For ScIn3O6 (R3), we seek the share of In replaced by Ga giving a formation energy of -2.1008 eV/atom, with a tolerance of 0.0090 eV/atom, from SevenNet-0 calculations carried out in SevenNet. Calculations are available only at 0, 33.3, 66.7 and 100 %.

We begin at 33.3 %, which gives -2.1201 eV/atom. With the value too low and only one point available, the direction is unclear. A second run at 0 % gives -2.0740 eV/atom. Between 0 % and 33.3 %, two adjacent settings, the result passes through -2.1008 eV/atom without either run falling within the tolerance. The search thus ends without a match. The nearest result, -2.1201 eV/atom, belongs to 33.3 %, and interpolation places the target at about 19 %.